## Locating a specified bulk modulus among crystals of three elements

The search covers 13 crystals of three elements. Target: a bulk modulus of 64 GPa, tolerance 3 GPa. Each candidate is calculated separately with PET-MAD-S 1.6+D3(BJ) in UPET.

Candidate mean nearest-neighbour distances from earlier calculations are tabulated below.

```
candidate  structure  mean nearest-neighbour distance (Å)
ZrHfBr8           P2                               2.5395
WMo3S8          Pmm2                               2.4035
AgBiCl4         C2/m                               2.7179
MoTeSe        Pmn2_1                               2.5984
ScBiTe3          R3m                               2.9537
Al2AsP         P-4m2                               2.3920
GeSeS           C2/m                               2.4447
Al2B3As5          Cm                               2.1479
Ga7InSb8        P3m1                               2.6535
Zr2Br7Cl          P1                               2.5337
Mg2BrCl3        P3m1                               2.5296
SnSiO4         F-43m                               1.6540
WTeSe          P-6m2                               2.6286
```

The choice of candidate follows a trend seen in earlier results for crystals of three elements. There, a larger mean nearest-neighbour distance mostly comes with a lower bulk modulus.

First run: Al2AsP, giving 75 GPa.

To bring the value down, a crystal with a larger mean nearest-neighbour distance is taken: Mg2BrCl3, at 2.5296 Å. Its result is 25 GPa.

Joining the last two results by a straight line gives a mean nearest-neighbour distance of roughly 2.4223 Å for the target. The closest candidate left is WMo3S8, with 2.4035 Å. It gives 63 GPa.

This crystal is the one sought. The search is complete.